## Finding the share of S replaced by Te that gives SrS (rock salt) a chosen lattice parameter a

Goal: find the share of S replaced by Te at which the lattice parameter a of SrS (rock salt) equals 6.32 Å to within 0.03 Å. Method: PET-OMAD-S calculations in UPET 0.3.1. The available settings are 0, 25, 50, 75 and 100 %. Values between them cannot be run.

The first setting tried is 25 %, which gives 6.16 Å. Too low. A single run does not say which way to change the setting, so the next run is at 50 %. It gives 6.32 Å. The value is close enough to the target of 6.32 Å, so no further run is needed.